Strain along [100] under uniaxial stress as a handle on the mean nearest-neighbour distance of Sr2H2BrCl (P4mm)

So, for Sr2H2BrCl (P4mm), we're looking for the strain along [100] under uniaxial stress where the mean nearest-neighbour distance comes out at 2.673 Å, within 0.001 Å. Each run is a PET-MAD-S 1.6+D3(BJ) calculation in UPET 0.3.1. Our options for the calculation are -1.6, -0.8, 0, +0.8 and +1.6 %. Any answer has to be one of these.

We start at 0 % and get 2.687 Å.

We are too high at this point. The physics helps here: stretching a crystal usually moves its atoms apart. So we move to −1.6 %, and that gives 2.673 Å.

Here the result is inside the tolerance, and the search is done after two runs.